Screening crystals of three elements for a target effective electron mass

This entry searches 10 crystals of three elements for one with an effective electron mass of 0.39 mₑ, within 0.01 mₑ. Each candidate is calculated in turn with PBEsol in CP2K 2026.2. Before these calculations, all structures had been relaxed with r2SCAN.

The table below lists the minimum direct gap of each candidate, taken from earlier calculations.

```
candidate	structure	minimum direct gap (eV)
Li3YBr6	Fm-3m	2.93
SiGeO4	P2_1/c	2.94
In4Te5O	Cm	0.59
Na3YBr6	Fm-3m	3.03
Ge5SnN8	Pm	1.64
Zr3GeO8	Pmmm	1.23
CdSiO3	C2/m	1.68
AlGa5N6	R3	2.18
SnCO4	P321	1.00
Hf3GeO8	Pmmm	1.52
```

For crystals of three elements, earlier results point to a simple pattern: the minimum direct gap and the effective electron mass tend to rise together. A larger minimum direct gap mostly means a larger effective electron mass, and the choice follows from that.

The search starts with SiGeO4, which gives 0.35 mₑ.

Too low. Moving to a larger minimum direct gap, the next choice is Na3YBr6 (3.03 eV), which yields 0.40 mₑ.

The result falls within the tolerance, so this crystal is the answer and no more candidates need checking.